The question here is at which biaxial strain in the (001) plane the minimum direct gap of AlGaIn2P4 (P-4m2) reaches 1.99 eV, within 0.01 eV. We answer it with G0W0@PBE calculations in VASP. All structures used here were first relaxed with r2SCAN. We can run the calculation at -1, -0.5, 0, +0.5 and +1 %, and at no other setting.

At 0 %, the first calculation gives 1.97 eV.

Since the result is too low and the direction is not yet known, a second run follows at −0.5 %, giving 1.99 eV. With this result inside the tolerance, the search is complete. It took two runs in total.